# Determination of the biaxial strain in its plane required for a given band gap of BiSbTe3 (single layer)

The question is at which biaxial strain in its plane the band gap of BiSbTe3 (single layer) reaches 1.266 eV, within 0.020 eV. It is answered by calculations with GLLB-SC in GPAW 26.7.0. The geometries on which these values rest were obtained by relaxation with PBEsol. At settings other than 0, +0.8, +1.6 and +3.2 %, no runs could be done.

The calculation at +0.8 % serves as a starting point and gives 1.340 eV. Being too high, the result calls for a change of setting whose direction is not yet known. The run at +1.6 % gives 1.252 eV. With this value the tolerance is met, and the search is complete. Interpolating between the calculated points, exactly 1.266 eV would be reached at about +1.473 %.